# Finding the pressure at which Y2AlBN4 (Cm) attains a chosen lattice parameter c

At what pressure does Y2AlBN4 (Cm) reach a lattice parameter c of 6.2596 Å, within 0.0050 Å? I addressed this with a series of MACE-MPA-0 calculations in MACE 0.3.16. Calculations can be carried out only at the following settings: 0, 2.5, 5, 7.5 and 10 GPa.

My first run used 0 GPa and gave a value of 6.2808 Å. Given that pressure usually shortens the lattice parameters, and that the value so far was too high, the appropriate next setting was 2.5 GPa. At this setting I found 6.2571 Å. With this value inside the tolerance, I stopped the search after two runs in total.